For Sn (diamond), the thickness of a hydrogen-capped film with (001) faces is changed until the electron affinity comes to 3.742 eV, within 0.020 eV. Method: LDA. Program: SIESTA. Runs are available only at 4.9, 6.5, 8.2 and 9.8 Å.

The search starts at 9.8 Å. The result is 4.244 eV.

The first run sat at an extreme setting and came out too high. That leaves settings on one side only. 8.2 Å is next. It gives 4.097 eV.

The value moved the right way, not far enough. Going on to 6.5 Å gives 3.921 eV.

Right direction, but not far enough. So the next run is at 4.9 Å. Result: 3.746 eV.

This meets the target of 3.742 eV. No further runs.